I wanted one of 12 point defects in crystals that contain sulfur with a change in volume per atom of -1.008 %, within 0.200 %. The candidates were calculated one by one with r2SCAN+rVV10 in VASP. The table below lists the distance to the site's neighbours of each candidate, as known from earlier calculations.

```
candidate,crystal structure,defect,mean distance to neighbours (Å)
NbWS4,P-6m2,25% P,2.296
TaWSe2S2,P3m1,"Br-doped, cell of 24 atoms",2.619
Ge8Se7S,Pm,"I-doped, cell of 32 atoms",2.998
HfSnS4,P-3m1,"Al-doped, cell of 24 atoms",2.452
ZnPbS2,R3m,"Br-doped, cell of 28 atoms",2.700
GeSb2Te2S2,R3m,"Sn-doped, cell of 28 atoms",2.999
Hf2TiSe3S3,P3m1,"Bi-doped, cell of 36 atoms",2.884
Mo2TeSe2S,P3m1,"I-doped, cell of 24 atoms",2.762
Se5S,P1,10% Sb,2.645
VPtS4,P-3m1,"Sb-doped, cell of 24 atoms",2.498
HfTiS4,P-3m1,"Bi-doped, cell of 24 atoms",2.966
ZrSnSe2S2,P2/m,25% P,2.600
```

Among point defects in crystals that contain sulfur, the earlier data show distance to the site's neighbours and change in volume per atom mostly rising together: a larger distance to the site's neighbours usually means a larger change in volume per atom. The choice of candidates follows that.

The first candidate is Sb-doped VPtS4, and its change in volume per atom comes out at 1.077 %. That's above the target. Next is NbWS4 with 25% P, whose distance to the site's neighbours is smaller at 2.296 Å, and it gives -0.926 %. It's within the tolerance, so this is the one. Total: two runs.